**The formation energy across crystals of space group Cmcm and the search for a target value**

The task is to find, among 9 crystals of space group Cmcm, a crystal whose formation energy is -1.00 eV/atom within 0.03 eV/atom. The calculations use PBEsol in the unnamed code. They are done one candidate at a time.

The mean nearest-neighbour distance of every candidate is known from earlier calculations. Here they are.

```
candidate  mean nearest-neighbour distance (Å)
Rb2PbO3                                   2.32
ZrAl                                      2.75
K2PbO3                                    2.26
ThCuAgS3                                  2.47
ScSi                                      2.58
ZrSi                                      2.58
RbAg2I3                                   2.97
Cs2PbO3                                   2.38
Rh2W                                      2.67
```

Among crystals of space group Cmcm, a larger mean nearest-neighbour distance mostly goes with a higher formation energy. Earlier results show this. It guides which candidate to try next. We start with Rb2PbO3. The result is -1.24 eV/atom. The last result is too low. So the next candidate has a larger mean nearest-neighbour distance: ThCuAgS3, at 2.47 Å. It gives -1.01 eV/atom. The target was -1.00 eV/atom. This crystal meets it, so the search stops here.